Finding the strain along [0001] under uniaxial stress at which HfTe2 (CdI2 type) reaches a target volume per atom

We search for the strain along [0001] under uniaxial stress at which the volume per atom of HfTe2 (CdI2 type) equals 28.535 Å³ within 0.040 Å³, using PBE+D3(BJ) in VASP. Runs can only be done at -1.2, 0, +1.2 and +2.4 %. Nothing in between is available.

At +2.4 %, the first calculation yields 29.057 Å³. We know that stretching a crystal usually gives it more volume. With the value so far too high, the next setting to try is 0 %. It gives 28.540 Å³. That is close enough to the target of 28.535 Å³, so the search stops here after two runs.